## The effective electron mass across crystals of four elements: looking for a given value

There are 15 crystals of four elements to choose from. The target is an effective electron mass of 0.734 mₑ, with a tolerance of 0.020 mₑ. The candidates are calculated one after another with PBE in CP2K 2026.2. The atomic positions and cells were relaxed with PBEsol beforehand. Earlier calculations provide the minimum direct gap of all candidates. These values are listed below.

| candidate | structure | minimum direct gap (eV) |
|---|---|---|
| BaHfAl2O6 | R32 | 3.3 |
| AlGaB2N4 | P3m1 | 3.0 |
| LaLuAl2O6 | Fm-3m | 3.2 |
| Zr2GeSnO8 | P-4m2 | 1.0 |
| AlGaB2N4 | Cm | 4.0 |
| NaLuHf2O6 | Pmm2 | 3.7 |
| NaAgH2O2 | P2_12_12 | 2.2 |
| ZrHfPb2O6 | I4/m | 2.3 |
| AlGaIn2O6 | R-3 | 2.0 |
| Cd2GeSnO6 | R3 | 0.9 |
| ZnCdH2F2 | Cmmm | 1.3 |
| Al3GaB2N6 | P3m1 | 3.6 |
| Ca2ZrTiO6 | P4mm | 3.1 |
| KAgH2O2 | Pm | 1.2 |
| Hf2SiSnO8 | Immm | 2.0 |

The choice of candidate follows earlier results. For crystals of four elements, the minimum direct gap and the effective electron mass mostly rise together.

The search begins with Cd2GeSnO6. Its effective electron mass is 0.156 mₑ.

The result falls short of the target. The next crystal needs a larger minimum direct gap. ZrHfPb2O6 fits this with 2.3 eV. Its result is 0.287 mₑ.

The last result is below the target. So I looked for a larger minimum direct gap. Al3GaB2N6 has a minimum direct gap of 3.6 eV and gives 0.414 mₑ.

This is too low. The next choice is AlGaB2N4 (Cm), which has a larger minimum direct gap of 4.0 eV. Its result is 0.735 mₑ.

The target of 0.734 mₑ is met within the tolerance. The search over crystals took four runs.